## Searching crystals that contain carbon for a given density

Here 10 crystals that contain carbon are searched for a density of 7.2 g/cm³, within 0.3 g/cm³. LDA runs in GPAW 26.7.0 take them one after another.

Each candidate comes with a known mean atomic mass, as follows:

\begin{tabular}{lrr}
\hline
candidate & structure & mean atomic mass (u) \\
\hline
Si2CO6 & C2 & 18 \\
SiC & rock salt & 20 \\
Y2CN2O2 & P-3m1 & 36 \\
TaWCN & Pmm2 & 98 \\
YAg3C & Pm-3m & 85 \\
HfNb3C4 & Pm-3m & 63 \\
Si3Ge2Sn2C3 & P3m1 & 50 \\
TaNb2C3 & P-6m2 & 67 \\
TaV5Si2C4 & P-3m1 & 45 \\
Hf2BC & R-3m & 95 \\
\hline
\end{tabular}

In earlier results on crystals that contain carbon, mean atomic masses and densities mostly rise together: a higher mean atomic mass, a higher density. That guides the choice. A first run on YAg3C returns a density of 8.7 g/cm³. To bring the value down, the next candidate has a lower mean atomic mass: TaNb2C3 (67 u). It returns 10.1 g/cm³. The rule of thumb fails for TaNb2C3, whose result drifted from the target. More than mean atomic mass is at work. To bring the value down, the next candidate has a lower mean atomic mass: TaV5Si2C4 (45 u). It returns 7.1 g/cm³. This is the crystal that was looked for.